# Finding the biaxial strain in the (0001) plane that gives WSeS (P6_3mc) a chosen maximum zone-centre phonon frequency without LO shift

We want the biaxial strain in the (0001) plane at which WSeS (P6_3mc) has a maximum zone-centre phonon frequency without LO shift of 426.10 cm⁻¹. A deviation of up to 0.60 cm⁻¹ is acceptable. The calculations use r2SCAN+D3(BJ) in GPAW. Only the settings -1, 0, +1 and +2 % are open to us.

We begin at 0 %. The result is 422.36 cm⁻¹. We are below the target. To learn the direction, a second run is needed. At +1 % it gives 418.22 cm⁻¹. By a linear estimate, the target lies at about -0.9 %. The nearest setting available is -1 %, which yields 426.37 cm⁻¹. The target was 426.10 cm⁻¹. This result lies within the tolerance, so we stop after three runs.